Target: a band gap of 6.617 eV, within 0.300 eV, among 8 crystals that contain caesium. Each candidate is calculated with PBEsol in FLEUR MaX-R8.1, one after the other. The crystal structures were relaxed beforehand with a different method, LDA. The known mean atomic mass of the candidates is as follows.

| candidate | mean atomic mass (u) |
|---|---|
| CsZn2Al2 (I4/mmm) | 63.5 |
| Cs2LiYF6 (Fm-3m) | 47.6 |
| CsPbBr3 (cubic perovskite) | 116.0 |
| Cs2RbYF6 (Fm-3m) | 55.4 |
| CsTlI3 (cubic perovskite) | 143.6 |
| Cs2Te (P6_3/mmc) | 131.1 |
| Cs2KYF6 (Fm-3m) | 50.8 |
| Cs2NaYF6 (Fm-3m) | 49.2 |

The choice of candidate follows a trend from earlier results for crystals that contain caesium: where the mean atomic mass is higher, the band gap is mostly smaller.

For CsZn2Al2, the first candidate, the result is 0.000 eV. The result lies below the target. Next is Cs2LiYF6, whose mean atomic mass of 47.6 u is lower, and the calculation gives 7.884 eV. Linear estimate from the last two results: a mean atomic mass of about 50.2 u. Nearest candidate left: Cs2KYF6, with 50.8 u, giving 7.001 eV. With the value too high, Cs2RbYF6 follows, with a higher mean atomic mass of 55.4 u. It yields 6.526 eV. The result is close enough to the target, and the search stops at this crystal.